This search looks for the biaxial strain in the (010) plane that brings the volume per atom of MgCoGeO4 (Imma) to 10.94 Å³ within 0.01 Å³. All runs use MACE-MPA-0 in MACE 0.3.16. At present, the calculations can be carried out at -0.5, 0, +0.5 and +1 % only.

Starting at 0 %, the calculation gives 10.81 Å³.
The value so far is too low. Because stretching a crystal usually gives it more volume, the next run uses +1 %, which gives 10.93 Å³.
Here the result falls within the tolerance around the target 10.94 Å³, and the search ends.